Crystals that contain tantalum: looking for a chosen volume per atom

We look for a crystal with a volume per atom of 13.217 Å³, give or take 0.300 Å³, among 15 crystals that contain tantalum. The volume per atom is computed for one candidate after another, with SevenNet-l3i5+D3(BJ) in SevenNet.

Below is the mean atomic mass for all candidates, known before the search starts.

<table>
<tr><th>candidate</th><th>structure</th><th>mean atomic mass (u)</th></tr>
<tr><td>TaNbO5</td><td>C2/m</td><td>50.6</td></tr>
<tr><td>MgTaNbO6</td><td>P-42_1m</td><td>43.8</td></tr>
<tr><td>Ca2TaGaO6</td><td>I4/m</td><td>42.7</td></tr>
<tr><td>Ba2LaTaO6</td><td>C2/m</td><td>69.1</td></tr>
<tr><td>Li2TaNbO6</td><td>R-3</td><td>38.4</td></tr>
<tr><td>TaNbV2O10</td><td>Amm2</td><td>38.3</td></tr>
<tr><td>K2TaNbO6</td><td>P4mm</td><td>44.8</td></tr>
<tr><td>BaSr4Ta2Nb2O15</td><td>P3m1</td><td>53.1</td></tr>
<tr><td>Ta6NbSbN8O8</td><td>P1</td><td>64.2</td></tr>
<tr><td>TaNbO5</td><td>Pmm2</td><td>50.6</td></tr>
<tr><td>YTaO4</td><td>P-4m2</td><td>55.6</td></tr>
<tr><td>NaLiTa2Se6</td><td>R32</td><td>86.6</td></tr>
<tr><td>Ta2O5</td><td>I4/mmm</td><td>63.1</td></tr>
<tr><td>Ta2O5</td><td>Pbam</td><td>63.1</td></tr>
<tr><td>Sr2ScTaO6</td><td>C2/c</td><td>49.7</td></tr>
</table>

In earlier results for crystals that contain tantalum, the ones whose mean atomic mass is higher mostly have a volume per atom that is larger, so the mean atomic mass is a useful guide here.

To start, we calculate BaSr4Ta2Nb2O15 and get 13.781 Å³. The value lies above the target, and TaNbO5 (C2/m), whose mean atomic mass of 50.6 u is lower, is tried next. The result is 14.151 Å³. With TaNbO5 (C2/m), the result went the wrong way despite the rule of thumb. The mean atomic mass is not the whole story, but we continue. Being too high, this points towards a lower mean atomic mass. The candidate Sr2ScTaO6, with a mean atomic mass of 49.7 u, gives 13.215 Å³. That meets the target: Sr2ScTaO6 gives 13.215 Å³, close enough to 13.217 Å³. This took three runs.